The band gap of YScIn2N4 (Fmmm) depends on the strain along [010] under uniaxial stress. Which strain along [010] under uniaxial stress gives 0.90 eV, within 0.01 eV? vdW-DF calculations in SIESTA 5.4.2 are used to find out. Runs are available only at -1.5, 0, +1.5 and +3 %.

The first run is at -1.5 %. It gives 1.05 eV.

The first run sat at an extreme setting and came out too high. That leaves settings on one side only. 0 % is next. It gives 0.97 eV.

A straight line through the two latest runs meets the target at about +1.3 %. At +1.5 %, the nearest setting, the run gives 0.90 eV.

That is close enough to 0.90 eV. Search done after three runs.